# Identifying a crystal of suitable minimum direct gap among crystals of space group Pm

This section searches 12 crystals of space group Pm for a minimum direct gap of 1.9 eV, with a tolerance of 0.1 eV. Each candidate is calculated in turn with mBJ using VASP 6.6.1. The geometries had been optimized with PBE prior to the calculations reported here. The table below lists each candidate together with its mean atomic mass, which is known beforehand.

```json
[
  {"candidate": "GaAl3As4", "mean atomic mass (u)": 56},
  {"candidate": "AlGa2InSb4", "mean atomic mass (u)": 96},
  {"candidate": "AlBP2", "mean atomic mass (u)": 25},
  {"candidate": "CdSnO2", "mean atomic mass (u)": 66},
  {"candidate": "WSnO5", "mean atomic mass (u)": 55},
  {"candidate": "AlIn5P6", "mean atomic mass (u)": 66},
  {"candidate": "MgZn2CdS4", "mean atomic mass (u)": 49},
  {"candidate": "Ti2SnPb3O9", "mean atomic mass (u)": 65},
  {"candidate": "GaIn3As4", "mean atomic mass (u)": 89},
  {"candidate": "MgCdGe2O4", "mean atomic mass (u)": 43},
  {"candidate": "ZrSi4GeN8", "mean atomic mass (u)": 28},
  {"candidate": "ScAl2GaN4", "mean atomic mass (u)": 28}
]
```

For crystals of space group Pm, earlier results indicate that the mean atomic mass and the minimum direct gap mostly move in opposite directions: a higher mean atomic mass tends to accompany a smaller value of minimum direct gap. The choice of candidates follows this. Starting with MgZn2CdS4, the minimum direct gap is found to be 3.4 eV. Because the result is too high, CdSnO2 is calculated next. Its mean atomic mass of 66 u is higher, and it yields 1.1 eV. A straight line through the previous two results reaches the target at a mean atomic mass of about 60 u. Calculating GaAl3As4, the closest remaining candidate at 56 u, gives 1.8 eV. This crystal matches the target 1.9 eV, so the search stops here after three runs.